Finding the right strain along [0001] under uniaxial stress for the band gap of GaS (R3m)

Our aim was to tune the strain along [0001] under uniaxial stress until the band gap of GaS (R3m) came within 0.010 eV of 1.706 eV. All runs were done in VASP 6.6.1 with PBE+D3(BJ). The calculations could be done at 0, +1.2, +2.4 and +3.6 % only.

The run at 0 % comes out at 1.528 eV.

The value from the first run, at the extreme setting, was too low. With only one direction left to go, we moved on to +2.4 %. This run gave 1.709 eV.

This meets the target of 1.706 eV within the tolerance, which ends the search.

If we interpolate between our runs, the value would be exactly 1.706 eV at roughly +2.36 %.